Among 8 crystals that contain copper, the task is to find a crystal whose maximum zone-centre phonon frequency without LO shift is 618 cm⁻¹ to within 20 cm⁻¹. The maximum zone-centre phonon frequency without LO shift is calculated with PW91, in VASP, candidate by candidate.

Earlier calculations give the following mean nearest-neighbour distance for each candidate.

| candidate | mean nearest-neighbour distance (Å) |
|---|---|
| AlCu2Pt (Heusler) | 2.60 |
| Ti2CuRu (P4/mmm) | 2.66 |
| AlCu2Ru (Heusler) | 2.57 |
| InCuO2 (R-3m) | 1.94 |
| Nb2CuRu (P4/mmm) | 2.75 |
| Al2CuRu (P4/mmm) | 2.59 |
| KCuO (half-Heusler) | 2.54 |
| Cu2O (Pn-3m) | 1.86 |

Among crystals that contain copper, a larger mean nearest-neighbour distance has mostly gone with a lower maximum zone-centre phonon frequency without LO shift in earlier results. The choice follows this.

First comes Al2CuRu. Its maximum zone-centre phonon frequency without LO shift is 395 cm⁻¹.

As the value is below the target, InCuO2 is chosen next for its smaller mean nearest-neighbour distance of 1.94 Å. It yields 630 cm⁻¹.

Close enough to 618 cm⁻¹, so this crystal is the one looked for.